Among 9 crystals of space group P-6m2 that contain silver, I looked for one with a density of states near the Fermi level of 1.57 states/eV per atom (within 0.05 states/eV per atom), calculating candidates one by one with PBE in the unnamed plane-wave code.

The candidates and their known mean atomic masses are as follows.

| candidate | mean atomic mass (u) |
|---|---|
| GaAg6Sb | 105 |
| Y6ZnAg | 88 |
| Y6MgAg | 83 |
| LiY6Ag | 81 |
| GaAg2Sn | 101 |
| InAg2Sn | 112 |
| Ag2SnBi | 136 |
| CuAg2Sn | 99 |
| CaY6Ag | 85 |

The choice of the next candidate is guided by earlier results for crystals of space group P-6m2 that contain silver, in which a higher mean atomic mass mostly coincided with a lower density of states near the Fermi level. The first candidate is CuAg2Sn, with a calculated density of states near the Fermi level of 0.33 states/eV per atom. Too low, so LiY6Ag was next, as its mean atomic mass of 81 u is lower. The result was 1.59 states/eV per atom. This crystal is therefore the one that was sought.